For AlGa3P4 (Amm2), a volume per atom of 20.400 Å³ is targeted, with a tolerance of 0.040 Å³. The biaxial strain in the (001) plane is varied, and each setting is calculated with PET-OMAD-S in UPET. Runs could be carried out at -2, -1, 0, +1 and +2 % and at no other setting.

At 0 %, the result is 20.201 Å³. The last result was too low. The correction follows from the fact that stretching a crystal usually gives it more volume. The next run was made at +1 %. This gave 20.401 Å³. With this result, the target of 20.400 Å³ is met within the tolerance. The search is complete. Interpolation between the calculated points gives about +0.99 % for exactly 20.400 Å³.